A surface energy of 0.25 J/m², within 0.01 J/m², is the target. The 9 candidates are films that contain chlorine, and each is calculated individually with MACE-MPA-0+D3(BJ) in MACE. The table below lists the mean nearest-neighbour distance for each candidate. The values come from earlier calculations.

| candidate | crystal structure | film | mean nearest-neighbour distance (Å) |
|---|---|---|---|
| K2BrCl(11-20) | R-3m | 4.5 Å | 3.040 |
| CsTlICl(110) | P4mm | 13.7 Å | 3.182 |
| CsLi2Cl3(110) | Cmcm | 7.3 Å | 2.502 |
| K3Na2Cl5(010) | Immm | 6.1 Å | 2.949 |
| Zn2NCl(010) | Pna2_1 | 3.6 Å | 1.976 |
| KCl(001) | rock salt | 9.4 Å | 3.139 |
| CdBiS2Cl(001) | Pnma | 18.8 Å | 2.602 |
| CaCl2(010) | Pnnm | 9.6 Å | 2.683 |
| CsNiCl3(11-20) | P6_3/mmc | 14.2 Å | 2.607 |

Within films that contain chlorine, earlier results show a trend. Those whose mean nearest-neighbour distance is larger mostly have a surface energy that is lower. This trend guides which candidate is taken next.

The first candidate, CaCl2(010), gives 0.40 J/m². Since the result lies above the target, a crystal with a larger mean nearest-neighbour distance is taken next: K3Na2Cl5(010), at 2.949 Å, which gives 0.25 J/m². The result meets the target of 0.25 J/m² within the tolerance. This crystal is the one sought, and the search ends after two runs.